# Choosing the pressure for a target lattice parameter b in TaTeO (Pmn2_1)

We want to know at what pressure the lattice parameter b of TaTeO (Pmn2_1) comes to 5.339 Å, give or take 0.008 Å. To find out, we run PBEsol in VASP. Runs can only be done at the following settings: 0, 2.5, 5 and 7.5 GPa.

Our starting point is 5 GPa, with a result of 5.226 Å. It helps to remember that pressure usually shortens the lattice parameters. Our value is too low, so 2.5 GPa is the next setting on the right side, and it gives 5.275 Å. Fitting a straight line to the last two points gives about -0.8 GPa. The closest setting we can use is 0 GPa, with a result of 5.335 Å. This value is close enough to the target, and we stop after three runs.